I want to find the share of S replaced by Se at which Cu3AsS4 (P-43m) has a mean nearest-neighbour distance of 2.34 Å, to within 0.02 Å. The runs use HSE12 in the unnamed code. The calculations can be set up at 0, 25, 50, 75 and 100 %, and at no other settings.

First run: at 100 %, the value is 2.40 Å. The value from the first run, taken at an end of the range, was too high. The settings left to try all lie on the same side of it. Of these, 75 % is next, with a result of 2.31 Å. The target of 2.34 Å sits between the results for 75 % and 100 %, two neighbouring settings, and neither result is close enough. So the search stops here without a match. The closest run is 75 %, which gives 2.31 Å. A straight line between the two results would cross the target at about 83 %.